Finding the biaxial strain in the (0001) plane that gives Si4SnC5 (R3m) a chosen mean nearest-neighbour distance

The question here is at which biaxial strain in the (0001) plane the mean nearest-neighbour distance of Si4SnC5 (R3m) reaches 1.937 Å, within 0.002 Å. We answer it with GFN1-xTB calculations in tblite 0.8.0. The available settings are limited to 0, +1.5, +3 and +4.5 %.

We start at 0 % and get 1.934 Å.

Our current value is too low, and stretching a crystal usually moves its atoms apart. The search therefore moves to +1.5 %, which gives 1.942 Å.

Neither 0 % nor +1.5 %, which are neighbours among the settings, gives a result within the tolerance, although the target of 1.937 Å lies between their results. The closest is 0 %, with 1.934 Å. A straight line between the two points reaches the target at about +0.6 %.